The target is a birefringence of -0.0212 for SrS (rock salt), with a tolerance of 0.0010. Runs with PBEsol in Quantum ESPRESSO are made at different values of the biaxial strain in the (111) plane until it is met. No settings other than 0, +1.5, +3 and +4.5 % can be run.

At 0 %, the first calculation gives 0.0000.

The opening run, at an outermost setting, returned a value above the target. All remaining candidates lie on one side of it. The search continues with +3 %, which gives -0.0181.

The last step went the right way but not far enough. The next run is at +4.5 %, further on. It gives -0.0252.

No available setting meets the target of -0.0212. The results for +3 % and +4.5 % lie on either side of it. +3 % comes closest, at -0.0181. Linear interpolation places the target near +3.7 %.